### The strain along [1-100] under uniaxial stress at which Mo2SeS3 (P3m1) reaches a target minimum direct gap

This section looks at the minimum direct gap of Mo2SeS3 (P3m1). We look for the strain along [1-100] under uniaxial stress where it equals 1.306 eV, within 0.005 eV. All runs use PBE+D3(BJ) in VASP. Only the following settings are possible for the runs: -1, -0.5, 0, +0.5 and +1 %.

We start at 0 %. The result is 1.329 eV.

The result is too high. One run is not enough to show the direction. So we also run at -0.5 %, which gives 1.353 eV.

The last two runs give a linear estimate of about +0.48 %. The nearest available setting is +0.5 %. It gives 1.306 eV.

This is within the tolerance, and the search is finished.